At which biaxial strain in the (0001) plane does ZnCdSi2O6 (R3) reach a minimum direct gap of 5.27 eV, within 0.03 eV? We settle this with GLLB-SC calculations done in GPAW. We did not relax the structures with the same method. They had been relaxed with r2SCAN before these calculations. Only the settings 0, +1.5, +3 and +4.5 % are available for runs.

A first run at +3 % yields 5.12 eV. The result falls short of the target, but one run alone cannot show which way to move. We therefore ran +4.5 %, which gives 4.83 eV. The value moved the wrong way, so the next setting is +1.5 %, on the other side, with a result of 5.28 eV. The value is within the tolerance, and we stopped the search at this point, after three runs in total.